For CoRh2O4 (spinel), I searched for the pressure that sets its volume per atom to 10.96 Å³, within 0.02 Å³, using PBE in VASP 6.6.1. I could only run the calculations at 0, 2, 4 and 6 GPa, so the answer has to come from those settings.

My first run, at 0 GPa, gives 11.20 Å³.
So far the value was too high. It is well established that pressure lowers the volume per atom, so the next setting to try was 4 GPa, and it gave 10.97 Å³.
That result lies within the tolerance, so two runs were all it took.